### Targeting a given mean nearest-neighbour distance within crystals that contain lead

Target: a mean nearest-neighbour distance of 2.545 Å within 0.030 Å, among 14 crystals that contain lead. Each candidate was calculated individually with r2SCAN+SOC using the unnamed plane-wave code.

Known values of the mean atomic mass for the candidates are as follows.

```
candidate,structure,mean atomic mass (u)
PbCl2,Pnma,92.7
Ba2HfPbO6,P4/mmm,75.6
SnPbTe2,R-3m,145.3
Si5Pb3,Pmm2,95.3
PbF2,fluorite,81.7
CdPbS2,P4/mmm,95.9
Hf2Pb2P3Cl3,P-6m2,97.1
Ti2Pb2P3Cl3,P-6m2,70.9
CaPbF4,P4/mmm,53.9
PbS,zinc blende,119.6
Si11Pb,P3m1,43.0
CdPb2Te2Se,P-3m1,143.5
HfPbO3,cubic perovskite,86.7
InRu2Pb3,Fmmm,156.4
```

The choice of candidates relied on earlier results for crystals that contain lead, in which the mean nearest-neighbour distance is mostly larger where the mean atomic mass is higher. The first candidate is CdPb2Te2Se, with a mean nearest-neighbour distance of 3.070 Å. Since the value exceeds the target, PbF2 was taken next because of its lower mean atomic mass of 81.7 u. The result is 2.562 Å. This crystal meets the criterion, and the search stops here.